## Screening crystals of four elements by Debye temperature

The task is to find which of 11 crystals of four elements has a Debye temperature of 573 K, give or take 20 K. Each candidate is calculated in turn with r2SCAN, using VASP.

For each of the candidates, the volume per atom is known from previous calculations:

| candidate | structure | volume per atom (Å³) |
|---|---|---|
| CsKCdSe2 | P-4m2 | 35.6 |
| CdSnAsP | Cc | 26.9 |
| GaB2PN2 | P3m1 | 9.8 |
| MgAlGaO4 | Imma | 9.9 |
| Pb4Te2SeS | Pmmm | 31.7 |
| Ca2NbAlO6 | Fm-3m | 11.3 |
| Mg2BiSb3O12 | Cmm2 | 11.6 |
| Sc2AlInN4 | P2/m | 11.0 |
| Mg2SiGeAs4 | I-4 | 24.0 |
| Mg4HfSiO8 | F-43m | 10.4 |
| Ba2NiWO6 | Fm-3m | 13.2 |

Previous results for crystals of four elements point to a pattern. Those with a larger volume per atom tend to have a lower Debye temperature, and this pattern steers the search.

The calculation for Mg4HfSiO8, the first candidate, gives 605 K.

The last result lies above the target, which calls for a larger volume per atom. The candidate Mg2BiSb3O12, at 11.6 Å³, yields 566 K.

That result lies within the tolerance, which makes this crystal the one being sought. The search ends after two runs.